### Screening crystals that contain lanthanum by formation energy

I searched 12 crystals that contain lanthanum for a formation energy of -2.640 eV/atom, with a tolerance of 0.100 eV/atom, calculating one candidate at a time with PBE in Quantum ESPRESSO.

Earlier calculations give the volume per atom of each candidate, listed in the table below.

\begin{tabular}{lrr}
\hline
candidate & structure & volume per atom (Å³) \\
\hline
LaAlSi & I4\_1md & 22.88 \\
La2AlCoO6 & P4/mmm & 11.18 \\
LaSiGe & I-4m2 & 23.10 \\
KLaHf2O6 & Fm-3m & 14.19 \\
La4CuPdO8 & C2/m & 15.46 \\
LaZnAg & P-6m2 & 23.86 \\
LaSb & rock salt & 35.08 \\
Sr2LaNbO6 & P4/mmm & 16.46 \\
La2ScTiO6 & P4/mmm & 12.95 \\
LaMgTl & P-62m & 28.95 \\
KLaTi2O6 & Amm2 & 12.26 \\
La2TiPbO6 & R-3 & 15.38 \\
\hline
\end{tabular}

Earlier results for crystals that contain lanthanum suggest that the formation energy is mostly higher when the volume per atom is larger. That guided my choice.

The first run, on KLaTi2O6, gives -3.035 eV/atom. The value is too low, so KLaHf2O6 is tried next for its larger volume per atom of 14.19 Å³. It gives -3.186 eV/atom. That result for KLaHf2O6 goes against the trend, so the volume per atom alone doesn't decide it. I continued from this point. To bring the value up, Sr2LaNbO6 is chosen for its larger volume per atom (16.46 Å³). Result: -2.687 eV/atom. This is the one, and the search ends here.